We search 11 crystals that contain magnesium for a net spin moment per atom of 0.7 μB, within 0.1 μB. Each candidate needs its own calculation. These use PBE in VASP. Earlier calculations give the density of states near the Fermi level of every candidate. These values are listed below.

| candidate | structure | DOS within 0.2 eV of the Fermi level (states/eV per atom) |
|---|---|---|
| MgCd2CuO4 | P3m1 | 0.46 |
| MgNiPd2O4 | C2/m | 0.32 |
| Mg2MnIn | Heusler | 0.64 |
| Mg2CoGeO4 | R3m | 0.37 |
| MgFeCo2 | P4/mmm | 0.85 |
| MgRuO3 | R-3 | 0.37 |
| MgFeCo2 | Heusler | 0.76 |
| Mg3CuO4 | C2/m | 0.32 |
| MgFe2B2 | I4/mmm | 0.44 |
| Mg2ZnCuO4 | P4mm | 0.21 |
| MgFeF4 | Cmmm | 0.58 |

For crystals that contain magnesium, earlier results link two properties. A higher density of states near the Fermi level mostly comes with a larger net spin moment per atom. We pick candidates with this in mind.

The first calculation is for MgFeCo2 (Heusler). It gives 1.2 μB. Too high. We move to a lower density of states near the Fermi level and choose MgFeF4 (0.58 states/eV per atom). The result is 0.7 μB. The tolerance is met. We have found the crystal we were looking for.